## Mean nearest-neighbour distance of GaP (wurtzite) as a function of shear strain between [0001] and [11-20]

Using SevenNet with SevenNet-l3i5, we search for the shear strain between [0001] and [11-20] that brings the mean nearest-neighbour distance of GaP (wurtzite) to 2.3789 Å within 0.0006 Å. The accessible settings are restricted to 0, +1.8, +3.6 and +5.4 %.

At 0 %, the result is 2.3830 Å.
An end setting was tried first, and its result exceeded the target. Settings on one side are left, so +3.6 % is run next, yielding 2.3750 Å.
Linear estimation puts the target at about +1.8 %. The nearest setting available is +1.8 %, giving 2.3790 Å.
This meets the target of 2.3789 Å within tolerance, ending the search after three runs.